Search over biaxial strain in the (001) plane for a target density of AlPt3 (Cu3Au type)

Target: a density of 17.521 g/cm³ (tolerance 0.030 g/cm³) for AlPt3 (Cu3Au type), to be reached by adjusting the biaxial strain in the (001) plane. Method r2SCAN, code VASP. Calculations are limited to -1.6, -0.8, 0, +0.8 and +1.6 %.

The search begins at -0.8 %, which gives 17.390 g/cm³. Value too low. The correction follows from the fact that stretching a crystal usually lowers its density, so -1.6 % is run next and gives 17.524 g/cm³. This matches the target within tolerance. Two runs in total. By interpolation, the setting for exactly 17.521 g/cm³ is about -1.582 %.